The aim here is to find the biaxial strain in the (001) plane at which Ni6Pd2SiGe7 (Pm) has a strain normal to the plane of 1.61 %, give or take 0.20 %, using calculations with SevenNet-0 in SevenNet 0.13.0. The calculations can only be run at a fixed set of settings, however: -1, -0.5, +0.5 and +1 %.

The opening run is made at +0.5 % and returns -0.81 %. At this point the value is too low. It is well established that a crystal that is stretched in a plane usually gets thinner across it, so -0.5 % is the sensible next step. It gives 0.79 %.

A linear estimate from the last two runs points to roughly -1.01 %, so the next run is at -1 %, the nearest available, giving 1.63 %. That lies within the tolerance, and no further runs are needed.